Using SevenNet 0.13.0 and SevenNet-0, we sought the biaxial strain in the (100) plane at which the volume per atom of Ta2CN (P4/nmm) comes to 11.347 Å³, with a tolerance of 0.020 Å³. Runs are available only at 0, +1, +2 and +3 %.

At 0 %, the starting value is 11.137 Å³. With the value too low and given that stretching a crystal usually gives it more volume, the search continues at +1 %: 11.238 Å³. From a straight line through the last two runs, the estimate is +2.1 %. The run at +2 %, nearest to it, gives 11.341 Å³. This lies close enough to the target of 11.347 Å³, and the search is complete after three runs.